Which of 14 crystals of three elements had a volume per atom of 10.372 Å³, within 0.700 Å³? To find out, we calculated the volume per atom of one candidate at a time, using r2SCAN in VASP.

We already had the mean atomic mass of all candidates, as shown in the table below.

```
candidate,mean atomic mass (u)
TiVO4 (I4_1md),27.13
LaPtBi (half-Heusler),180.99
NiPtRu2 (P-6m2),113.98
Ta2GeC (Immm),111.64
Hg4Te3Se (P3m1),158.02
NbSiAs (P4/nmm),65.30
ZrMo3N4 (P-6m2),54.39
Ag12Sn3Sb (Fmm2),110.77
HfGeO3 (cubic perovskite),59.82
InAu2Bi (P-6m2),179.44
ZrCo6Si6 (P6/mmm),47.18
Zr2SeS (Imm2),73.37
ScNbP2 (Pmc2_1),49.95
In2BP3 (P3m1),55.56
```

Our choice was guided by earlier results for crystals of three elements. In those, a higher mean atomic mass had mostly come with a larger volume per atom.

We started with Zr2SeS. Its volume per atom was 19.028 Å³. Too high. We moved to a crystal with a lower mean atomic mass and chose TiVO4, at 27.13 u. Its result was 10.150 Å³. That was close enough, and we had found the crystal we were after.